The question for MgRuP2 (R3m) is at which pressure its lattice parameter a reaches 3.819 Å, within 0.003 Å. We are answering it with PBE calculations in Quantum ESPRESSO. We can carry out the calculations at 0, 1, 2, 3 and 4 GPa, and at no other settings.

The first run, at 3 GPa, gives 3.781 Å.

So far the result is too low. Since pressure usually shortens the lattice parameters, we moved to 2 GPa next, and that gave 3.795 Å.

From the last two points, a straight line hits the target at roughly 0.3 GPa. The closest setting on offer is 0 GPa, with a result of 3.824 Å.

The results at 0 GPa and 2 GPa bracket the target, so we tried 1 GPa in the middle ground and got 3.809 Å.

Settings 0 GPa and 1 GPa are neighbours, and the target of 3.819 Å lies between their results, but neither result is within the tolerance. The closest is 0 GPa, with 3.824 Å. A straight line between the two results reaches 3.819 Å at about 0.3 GPa.